In this exercise, we search 14 crystals of space group P-3m1 that contain selenium for one with a density of 2.334 g/cm³, to within 0.300 g/cm³. Each candidate is calculated separately with PBE in the unnamed code. We already know the mean atomic mass of all candidates. They are listed below.

| candidate | mean atomic mass (u) |
|---|---|
| W3Se2 | 141.9 |
| Mg7Se | 31.1 |
| Ga3Se2 | 73.4 |
| Mg5Se | 33.4 |
| Sn3Se2S | 91.0 |
| Pd2PtSe6 | 98.0 |
| BeBi2Se6 | 100.1 |
| Nb2PdSe4 | 86.9 |
| Ge2SnSe3 | 83.5 |
| Sc2SnSe5 | 75.4 |
| Hg2Se | 160.1 |
| SbSe5 | 86.1 |
| Se3O2 | 53.8 |
| Sc2As3Se3 | 68.9 |

Earlier results for crystals of space group P-3m1 that contain selenium show that those with a higher mean atomic mass mostly have a higher density. We use this to guide the choice.

Starting with Ga3Se2, we get a density of 4.978 g/cm³. The result is above the target. We therefore pick a crystal with a lower mean atomic mass, Mg5Se (33.4 u), and get 2.269 g/cm³. We are within the tolerance now, so the search stops here with this crystal after two runs.